# Volume per atom of Ta6NbC7 (R-3m) tuned by biaxial strain in the (0001) plane

Goal: a volume per atom of 10.84 Å³ (within 0.02 Å³) for Ta6NbC7 (R-3m), to be reached by adjusting the biaxial strain in the (0001) plane. All runs used PBEsol in VASP 6.6.1. The runs were limited to -1, 0, +1 and +2 %. No other settings were possible.

First run at 0 %: 10.97 Å³. Result too high. Because stretching a crystal usually gives it more volume, the search moved to −1 %, which returned 10.83 Å³. This result was close enough to the target of 10.84 Å³, within the tolerance, and the search was finished.